## Which share of Pb replaced by Ag gives Pb (fcc) the maximum zone-centre vibration frequency we want

Here's the question. At what share of Pb replaced by Ag does the maximum zone-centre vibration frequency of Pb (fcc) reach 129.32 cm⁻¹, within 5.00 cm⁻¹? We answer it with PBEsol calculations in VASP. We can't pick any setting we like. We can run at 0, 25, 50, 75 and 100 %, and only there.

At 100 %, the result is 174.60 cm⁻¹. That's our starting point. Too high at the extreme setting. So we can drop that end and look only the other way. 50 % is next. The result is 102.24 cm⁻¹. A linear estimate from the last two runs says about 69 %. Closest available is 75 %. It gives 131.22 cm⁻¹. This one is within the tolerance. So we are finished. It took three runs.

Here is the full list of runs, in the order they were done.

```
share replaced (%)  max. vibration at Γ (cm⁻¹)
100                                     174.60
50                                      102.24
75                                      131.22
```